## Matching a wanted longitudinal speed of sound within crystals that contain platinum

Which of 8 crystals that contain platinum has a longitudinal speed of sound of 1.888 km/s, within 0.100 km/s? The longitudinal speed of sound is calculated with PBEsol in the unnamed code, one candidate at a time.

Earlier calculations provide the volume per atom for each candidate, as listed in the table.

```
candidate    structure  volume per atom (Å³)
Pt3Ru3W2         P-6m2                14.371
PtWMo2          P4/mmm                15.198
PtSe          P4_2/mmc                21.297
Ni3Pt       Cu3Au type                11.670
Cs2PtH3F3         Fmm2                18.839
Ca2PtO4           Pbam                12.370
Ta4NiPt           I422                16.283
Cs2PtI2Cl2        Cmmm                39.721
```

In earlier results for crystals that contain platinum, the volume per atom and the longitudinal speed of sound mostly move in opposite directions. A larger volume per atom thus points to a lower longitudinal speed of sound. This guides the choice.

First comes Ni3Pt. Its result is 5.293 km/s. This is too high. So a crystal with a larger volume per atom is next: Cs2PtI2Cl2, with a volume per atom of 39.721 Å³. It gives 1.895 km/s. This is the crystal that was looked for. The search took two runs.